The task is to find the biaxial strain in the (0001) plane at which Cu3Ge (P-6m2) has a Fermi velocity of 10.700 ×10⁵ m/s, to within 0.020 ×10⁵ m/s. The calculations use PBE in GPAW. The crystal structures were relaxed beforehand with PBEsol, a different method from the one used for the values here. The runs were limited to -1.5, -0.75, 0, +0.75 and +1.5 %, and any answer has to be chosen from among these settings.

At 0 %, the starting point, the result is 10.831 ×10⁵ m/s. Since the result is too high and a single run gives no direction, the next calculation is at +1.5 %. The result is 10.540 ×10⁵ m/s.

A straight line through the last two runs reaches the target at about +0.68 %. The nearest available setting is +0.75 %, which gives 10.690 ×10⁵ m/s. That result is close enough to the target of 10.700 ×10⁵ m/s, and no further runs are needed.

The following table gathers the runs from the text above, kept in the order in which they were done.

```
strain (%)  mean Fermi velocity (×10⁵ m/s)
0                                   10.831
1.5                                 10.540
0.75                                10.690
```